The aim is to find, among 13 crystals of space group C2, a crystal whose density is 10.024 g/cm³ within 0.070 g/cm³. Each candidate is calculated in turn with PBEsol in ABINIT. The mean atomic mass of each candidate is already known:

```
candidate  mean atomic mass (u)
Si3SnO8                      28
HfTi2O6                      41
K2GeSnO4                     42
Si2GeO6                      25
B3BiO6                       34
TaNb3N4                      64
Ti2SnO6                      34
Si2CO6                       18
B3SbO6                       25
B3AsO6                       20
SiC2O6                       16
YScSi2O7                     27
Si2GeSnO8                    31
```

Earlier results for crystals of space group C2 show that those with a higher mean atomic mass mostly have a higher density, and this guides the choice. B3BiO6 comes first. Its density is 4.794 g/cm³. The value falls short, so the next candidate has a higher mean atomic mass: TaNb3N4 (64 u), giving 10.040 g/cm³. This crystal is the one that was looked for, so the search ends here.